The question addressed here is at which strain along [001] under uniaxial stress the minimum direct gap of TaNb3Ga4O16 (C2) comes to 3.61 eV, allowing a deviation of 0.01 eV. Calculations with rMS-RPBEl, run in VASP, are used to answer it. The geometries come from an earlier relaxation with HSE06 and were kept as they were for the present calculations. The settings available for runs are -3.6, -2.4, -1.2 and 0 %, and each run uses exactly one of them.

The initial run is made at 0 % and gives 3.66 eV. The search began at one end of the settings, where the result turned out too high. Only one direction was left open after that, and the following run, at -1.2 %, gave 3.64 eV.

Moving in the same direction as before, since the previous step fell short, the next run at -2.4 % yields 3.61 eV. This is within the tolerance of the target, so the search ended here after three runs.